### The volume per atom of Cd2TeS (P-4m2) as a function of the biaxial strain in the (110) plane

To determine the biaxial strain in the (110) plane at which Cd2TeS (P-4m2) attains a volume per atom of 31.277 Å³, within 0.010 Å³, a series of PET-OMat-S calculations was carried out in UPET. Calculations are available only at 0, +0.5, +1 and +1.5 %, so the search is confined to these settings.

The search begins at 0 %, where the value is 30.985 Å³. It is known that stretching a crystal usually gives it more volume. As the result so far was too low, the search continued with +1 %, yielding 31.184 Å³.

A linear estimate based on the two most recent runs places the target near +1.47 %, so the next calculation is made at +1.5 %, the closest available setting. It yields 31.281 Å³. That result falls within the tolerance, which brought the search to an end.